Searching crystals that contain silicon for a chosen effective electron mass

The question is which of 14 crystals that contain silicon reaches an effective electron mass of 0.395 mₑ, to within 0.030 mₑ. Each candidate is calculated separately with LDA, using CP2K 2026.2.

Each candidate's band gap is known from earlier calculations. The values are:

```
candidate	structure	band gap (eV)
Si5C7	P1	0.9
Si3SnO8	Cmmm	3.7
Si3SnC4	P-43m	1.7
TiSi2SnO8	P-4m2	3.9
Si5GeC6	P31m	2.3
TiSi4Sn3S16	I-4m2	0.3
Si13Ge	R3	0.5
MgSiAsP	I2_12_12_1	1.3
CaMgSiCO6	R3	4.3
Cd3SiGe2N6	C2/m	0.8
Si2SnC3	I-4m2	1.2
TiSiO4	F-43m	4.1
Si5GeP8	Cc	0.5
ZrSi3O8	Cmmm	2.7
```

Among crystals that contain silicon, a larger band gap mostly goes with a larger effective electron mass, as earlier results show. We use this to choose among the candidates.

Starting with Si5GeC6, we obtain 0.340 mₑ.

The result is below the target. The next choice is a crystal with a larger band gap: Si3SnO8, at 3.7 eV. It gives 0.379 mₑ.

This matches the target of 0.395 mₑ within the tolerance, so this crystal is the one we are looking for.